Finding the biaxial strain in the (001) plane that gives ZnTe (zinc blende) a chosen in-plane stress

We want to find the biaxial strain in the (001) plane at which ZnTe (zinc blende) has an in-plane stress of 0.217 GPa, to within 0.050 GPa. The calculations are done with PET-OMat-S in UPET. Each run must use one of the settings -1, -0.5, +0.5 and +1 %. Other settings are not available.

Run 1 is made at −1 %. Result: −0.538 GPa. Known from physics: more stretching needs more tensile stress. With the current value too low, the search moves to −0.5 % and obtains −0.262 GPa. A straight line through the last two runs reaches the target at about +0.37 %. The nearest available setting is +0.5 %, which gives 0.232 GPa. The target is reached within the tolerance after three runs, and the search is complete.